Calculations with r2SCAN in VASP 6.6.1 are run on 11 crystals of space group P2_1/c, one after the other, until one has a minimum direct gap of 1.117 eV within 0.100 eV. The crystal structures were relaxed beforehand with PBEsol. For each candidate, the mean atomic mass is known in advance. The values are:

```
candidate	mean atomic mass (u)
LiYO2	31.96
RuSbTe	116.81
ZrO2	41.07
ZrS2	51.78
NbNO	40.97
TaIrO4	72.86
ScAl2InO6	30.97
YScAl2O6	28.38
MgVBiO5	45.53
ZrSe2	83.06
TiO2	26.62
```

For crystals of space group P2_1/c, a higher mean atomic mass mostly goes with a smaller minimum direct gap. The choice of candidate follows this.

First candidate: YScAl2O6. Result: 3.975 eV.

The result exceeds the target. We move to ZrSe2, with a higher mean atomic mass of 83.06 u, and get 0.850 eV.

The linear estimate for the mean atomic mass is about 78.39 u. TaIrO4 comes closest among the remaining candidates, at 72.86 u. Result: 1.056 eV.

This crystal is the one that was looked for.